It was to be determined at which biaxial strain in the (001) plane the Fermi velocity of ZrTiN2 (P4/mmm) comes to 7.584 ×10⁵ m/s within 0.004 ×10⁵ m/s. Calculations were performed with VASP 6.6.1 at the PBEsol level. No runs can be carried out except at -2.4, -1.6, -0.8 and 0 %.

At 0 %, a value of 7.517 ×10⁵ m/s was obtained in the first run. A value below the target was obtained in the first run, which used a setting at one end of the range. The search is therefore continued on the one remaining side, with -0.8 %. The result is 7.560 ×10⁵ m/s. Drawing a straight line through the last two points yields about -1.25 % for the target. The next run was therefore performed at -1.6 %, giving 7.583 ×10⁵ m/s. The tolerance is met, and the search is concluded with three runs in total.